Target: a mean nearest-neighbour distance of 3.2483 Å for CsPbI3 (P4/mbm), tolerance 0.0040 Å. Variable: biaxial strain in the (001) plane. Calculations: PBEsol in Quantum ESPRESSO. Calculations can be carried out for -4.5, -3, -1.5 and 0 % only, and at no other setting.

At 0 %, the first result is 3.3018 Å. Value so far: too high. Known behaviour: stretching a crystal usually moves its atoms apart. Next setting: -3 %, result 3.2608 Å.

A straight line through the last two runs reaches the target at about -3.9 %. The nearest available setting is -4.5 %, which gives 3.2405 Å. The results for the adjacent settings -4.5 % and -3 % enclose 3.2483 Å, yet each lies outside the tolerance. The closest result belongs to -4.5 % and amounts to 3.2405 Å. Joining the two results by a straight line gives an estimate of about -3.9 % for the target.